For Mg3HgO4 (Cmmm) I wanted the biaxial strain in the (100) plane at which the minimum direct gap reaches 1.087 eV, within 0.005 eV. I searched for it with AM05 calculations in ABINIT. All structures come from an earlier relaxation with PBE, and I used them as they were. The available settings are -2.25, -1.5, -0.75 and 0 %. No runs are possible between or beyond these values.

At 0 %, the first run gave 1.032 eV. Starting from the extreme setting gave a result below the target, so there was only one direction left to go. I moved to -0.75 %, and the result was 1.056 eV. Following a straight line through the last two runs leads to about -1.72 %. The nearest available setting, -1.5 %, gave 1.088 eV. Since this lies within the tolerance, no further runs were needed. The search took three runs in total.

All runs mentioned so far are listed below in the order in which they were run.

```
strain (%)  minimum direct gap (eV)
0                             1.032
-0.75                         1.056
-1.5                          1.088
```